### A search of crystals of space group Pnma by volume per atom

I used r2SCAN in the unnamed code to find which of 10 crystals of space group Pnma reaches a volume per atom of 10.33 Å³. The tolerance was 0.50 Å³, and each run covered one candidate. Each candidate's mean atomic mass is already available. I list them below.

```
candidate	mean atomic mass (u)
TiSO5	22.8
Ba2GeO4	58.8
TiNiGe	59.7
RuSi	64.6
ZrRuP	74.4
FeP	43.4
InS	73.4
LiTaO3	47.2
YAlO3	32.8
CsBaBr3	102.0
```

The choice was guided by earlier results for crystals of space group Pnma. In those, a higher mean atomic mass mostly came with a larger volume per atom. The first candidate is FeP. Its volume per atom comes out as 11.33 Å³. Too high, so I picked YAlO3, whose mean atomic mass is lower at 32.8 u. Its result is 10.17 Å³. So this is the crystal that meets 10.33 Å³.